### Search for a wanted band gap among crystals that contain caesium

We look for a crystal with a band gap of 1.6 eV, within 0.2 eV, among 10 crystals that contain caesium. Candidates are calculated one at a time with r2SCAN+rVV10, using the unnamed plane-wave code.

Each candidate's mean atomic mass is already available and is shown in the table below.

| candidate | structure | mean atomic mass (u) |
|---|---|---|
| CsSnI3 | P4/mbm | 126 |
| CsCl | CsCl type | 84 |
| CsPbI3 | cubic perovskite | 144 |
| CsH | CsCl type | 67 |
| Cs2O | R-3m | 94 |
| Cs2TlF3 | P-6m2 | 88 |
| Cs2RbCl3 | R-3m | 76 |
| CsCdCl3 | cubic perovskite | 70 |
| CsPbBr3 | Pnma | 116 |
| CsSnI3 | cubic perovskite | 126 |

In earlier results for crystals that contain caesium, the mean atomic mass and the band gap mostly move in opposite directions, so that a higher mean atomic mass tends to mean a smaller band gap. The candidates are picked with this in mind.

The search begins with CsPbBr3. Its band gap is 3.2 eV. Since the value is too high, the next choice is CsPbI3, with a higher mean atomic mass of 144 u. The result is 1.6 eV. This is the crystal the search was looking for.